Looking through crystals that contain indium for a target minimum direct gap

Here is how I searched the 13 crystals that contain indium for one with a minimum direct gap of 0.585 eV, to within 0.100 eV. Each minimum direct gap was calculated separately with r2SCANh in VASP. For the structures, I took the ones previously relaxed with PBEsol.

The table below lists the mean atomic mass of each candidate, which was already known.

| candidate | structure | mean atomic mass (u) |
|---|---|---|
| GaInAs2 | P-4m2 | 84 |
| ScInN2 | P-6m2 | 47 |
| AlIn3N4 | P3m1 | 53 |
| GaInSb2 | R3m | 107 |
| GaIn4Sb3P2 | Imm2 | 96 |
| GaIn4Sb3As2 | Imm2 | 104 |
| InCuO2 | P6_3/mmc | 53 |
| Al2InN3 | P3m1 | 35 |
| InSb | zinc blende | 118 |
| La4InCuO8 | C2/m | 62 |
| LaInO3 | R-3c | 60 |
| InAu7O4 | C2/m | 130 |
| AlInO3 | R3c | 38 |

Since earlier results for crystals that contain indium show that a higher mean atomic mass mostly comes with a smaller minimum direct gap, I let this guide the choice.

My first choice was GaInSb2, and its minimum direct gap turned out to be 0.302 eV. The value fell short, so I went on to GaIn4Sb3As2, whose mean atomic mass of 104 u is lower. It came out at 0.422 eV. Being too low, the result pointed to a crystal with a lower mean atomic mass. That was GaIn4Sb3P2, at 96 u, with a result of 0.642 eV. This is therefore the crystal the search was meant to find, reached after three runs.